This search aims to find which of 10 crystals of four elements reaches a density of 7.05 g/cm³, to within 0.20 g/cm³. The calculations use r2SCAN+rVV10 in VASP 6.6.1, one crystal after another. The mean atomic mass of all candidates is already available and is shown below.

\begin{tabular}{lrr}
\hline
candidate & structure & mean atomic mass (u) \\
\hline
Nb3AlRhMo3 & Pmm2 & 87 \\
ScGeBi3S7 & P3m1 & 81 \\
Al4GaInN6 & P3m1 & 31 \\
LiMgBO3 & C2/c & 15 \\
GaIn3Sb3P & Pmm2 & 101 \\
TiNbTeSe3 & P3m1 & 84 \\
Sc2InBN4 & Cmmm & 34 \\
Pt2Te2SeS & Pm & 126 \\
GeBiSb3Se7 & P3m1 & 100 \\
Ba2TiPbO6 & P4mm & 63 \\
\hline
\end{tabular}

For crystals of four elements, previous calculations show that those with a higher mean atomic mass usually also have a higher density, and the search makes use of this trend.

First in line is Nb3AlRhMo3, with a calculated density of 8.93 g/cm³.

Being too high, the result points towards a lower mean atomic mass, so Ba2TiPbO6 is tried next. Its mean atomic mass is 63 u, and it yields 7.27 g/cm³.

Since the value is above the target, the search moves to a crystal with a lower mean atomic mass, namely Sc2InBN4 (34 u), which gives 5.28 g/cm³.

After three runs, the search ends without a match. Judging by the results gathered so far and the rule that steered the search, the crystal we are looking for should have its mean atomic mass somewhere between 34 u and 63 u, yet none of the candidates still untried falls in that window. The nearest result came from Ba2TiPbO6, at 7.27 g/cm³.